### Mn (bcc): setting the mean nearest-neighbour distance by pressure

Our goal here: a mean nearest-neighbour distance of 2.402 Å for Mn (bcc), within 0.003 Å, by choosing the right pressure. All runs are done with MACE-MPA-0 in MACE 0.3.16. The available settings are 0, 3, 6 and 9 GPa. Nothing in between can be computed.

Starting at 0 GPa, we obtain 2.426 Å.

A value that is too high has to be corrected, and because pressure usually brings the atoms closer together, the correction means going to 3 GPa. That run gives 2.407 Å.

Since the last step went the right way without reaching the target, we try 9 GPa, further on, which gives 2.382 Å.

Since the target falls between the runs at 3 GPa and 9 GPa, the next run is at 6 GPa, between the two. The result is 2.393 Å.

The search ends without a match. The results for 3 GPa and 6 GPa, which sit next to each other, bracket the target of 2.402 Å, yet both miss it by more than the tolerance. 3 GPa is closer, at 2.407 Å, and a linear estimate puts the target at about 4.1 GPa.